This section determines the biaxial strain in the (001) plane at which the strain normal to the plane of ZnCu2GeTe4 (I-4) reaches 1.96 %, within 0.20 %. The answer is obtained from LDA calculations in CP2K. The available runs are restricted to the settings -1.6, -0.8, +0.8 and +1.6 %.

The first run, at +1.6 %, gives −1.85 %. The last value was too low. Because a crystal that is stretched in a plane usually gets thinner across it, the search continued at −0.8 %, where the value is 0.95 %. The last two results, joined by a straight line, reach the target at roughly −1.67 %. At −1.6 %, the nearest available setting, the result is 1.89 %. This lies within the tolerance, and the search is complete after three runs.